Searching crystals of space group R3m for a chosen band gap

To find which of 9 crystals of space group R3m reaches a band gap of 2.481 eV, to within 0.100 eV, the candidates go through WC calculations in FLEUR one at a time. All geometries had first been relaxed with PBEsol, a different method from the one used here.

The mean atomic mass of every candidate is already known and listed below.

```
candidate,mean atomic mass (u)
WMoGe,117.5
Ca2TeSe,71.7
KNbO3,36.0
YGa2InN4,49.9
Fe3Co3Si2,50.1
CdPbSeS,107.7
Cu2Ag3PdSn2,99.3
CdPbTeS,119.8
B12SbP,20.2
```

Earlier results for crystals of space group R3m show that those with a higher mean atomic mass mostly have a smaller band gap. This guides the choice of the next candidate.

The first candidate is WMoGe, with a band gap of 0.000 eV.

The value falls short, which calls for a lower mean atomic mass. Next comes KNbO3, with 36.0 u, and it yields 2.140 eV.

A straight-line estimate from the last two runs calls for a mean atomic mass of around 23.0 u. Next comes B12SbP, the nearest remaining candidate at 20.2 u, which gives 2.552 eV.

The value lies within the tolerance, which makes this crystal the answer to the search.